You wanted to know which of the 11 crystals of space group Pm that contain sulfur has a minimum direct gap of 0.344 eV, within 0.040 eV. Since the minimum direct gap has to be calculated for one candidate at a time, I ran them one after another with LDA in CP2K 2026.2. The following table gives the formation energy of all the candidates, as found in earlier calculations.

| candidate | formation energy (eV/atom) |
|---|---|
| Ga4Te2SeS | -0.47 |
| Mo4Te7S | -0.30 |
| In4Te2SeS | -0.43 |
| In4TeSeS2 | -0.49 |
| Ga4TeSeS2 | -0.49 |
| In8Se7S | -0.51 |
| Pb6Te2Se3S | -0.47 |
| Ge6Te2Se3S | -0.18 |
| Ga8Se7S | -0.59 |
| ZnCd2HgS4 | -0.62 |
| In4SeS3 | -0.60 |

Since earlier results for crystals of space group Pm that contain sulfur show that a higher formation energy mostly comes with a smaller minimum direct gap, I let this guide the choice.

The search began with Ga4TeSeS2, at 1.526 eV.

That is too high, so next I took a crystal with a higher formation energy: Ge6Te2Se3S, whose formation energy is -0.18 eV/atom. It gave 0.225 eV.

This was too low, which called for a lower formation energy. I chose Mo4Te7S at -0.30 eV/atom, and the result was 0.723 eV.

We have now finished three runs without finding a suitable crystal. Taken together, the search rule and the results suggest a formation energy somewhere between -0.30 eV/atom and -0.18 eV/atom, with 0.344 eV as the value we were after, but there is no candidate left to try in that range. For reference, the closest value came from Ge6Te2Se3S, which gave 0.225 eV.